Locating the biaxial strain in the (010) plane that yields the required density in Nb2WMoS8 (Pmm2)

At which biaxial strain in the (010) plane does the density of Nb2WMoS8 (Pmm2) come to 5.153 g/cm³, within 0.010 g/cm³? Calculations with r2SCAN+rVV10, run in VASP 6.6.1, are used to find out. Calculations are available only at 0, +1, +2 and +3 %.

A first run at 0 % yields 5.378 g/cm³. At this stage the result is too high. It is known that stretching a crystal usually lowers its density, so the search moved to +2 %, which gave 5.225 g/cm³. A linear estimate from the last two runs puts the target at roughly +2.9 %. The closest setting available is +3 %, and it gives 5.155 g/cm³. This lies within the tolerance, so the search ends here.